# Crystals with the spinel structure: identification of a crystal with a specified Young's modulus

One candidate at a time, MACE-MPA-0 calculations in MACE are used to find which of 9 crystals with the spinel structure reaches a Young's modulus of 93 GPa, to within 5 GPa.

From earlier calculations, the volume per atom is available for every candidate. These values are tabulated below.

| candidate | volume per atom (Å³) |
|---|---|
| Zr2SiN4 | 11.891 |
| MgIr2O4 | 11.742 |
| MgGa2O4 | 10.751 |
| MgRh2O4 | 11.600 |
| Mg2SnO4 | 11.621 |
| HfZn2O4 | 12.061 |
| MgCo2O4 | 9.998 |
| Fe2HgS4 | 17.731 |
| MnGa2O4 | 11.329 |

The selection was guided by earlier results for crystals with the spinel structure, according to which those with a larger volume per atom mostly have a lower Young's modulus. First run, Zr2SiN4: Young's modulus 301 GPa. To bring the value down, Fe2HgS4 is calculated (volume per atom 17.731 Å³, larger): 60 GPa. This is too low, so a crystal with a smaller volume per atom is taken next: HfZn2O4, with 12.061 Å³. It gives 123 GPa. Closest result so far: 123 GPa, for HfZn2O4. By the guiding rule and the computed values, the wanted volume per atom should fall between 12.061 Å³ and 17.731 Å³. No untried candidate is found there, so the search toward 93 GPa is closed after three runs.